At which biaxial strain in the (0001) plane does the maximum zone-centre phonon frequency without LO shift of Zn6Te3SeS2 (P31m) reach 422.99 cm⁻¹, within 1.00 cm⁻¹? We answer this with Stillinger-Weber calculations in LAMMPS. Only the settings -1.6, -0.8, 0, +0.8 and +1.6 % are available for runs.

We start at 0 % and obtain 411.75 cm⁻¹. The value is too low. With a single point the direction is unclear, so we try −0.8 %, which gives 417.78 cm⁻¹. A linear estimate from the last two points puts the target near −1.49 %. We run at −1.6 %, the closest setting, and get 422.68 cm⁻¹. This matches the target of 422.99 cm⁻¹ within tolerance. The search stops after three runs.